# The lattice parameter c of GaP (wurtzite) as a function of share of Ga replaced by Se

At which share of Ga replaced by Se does the lattice parameter c of GaP (wurtzite) reach 6.374 Å, within 0.004 Å? We answer this with r2SCAN calculations in the unnamed plane-wave code. The choice of settings is limited to 0, 4.17, 6.25 and 12.5 %.

A first run at 12.5 % returns 6.419 Å. The first result, taken at an end of the range, was too high. This leaves only one direction open. Running with 4.17 % gives 6.365 Å. A straight line through the last two points hits the target at about 5.6 %. At 6.25 %, the closest available, we obtain 6.376 Å. The value is close enough to the target, so the search ends after three runs.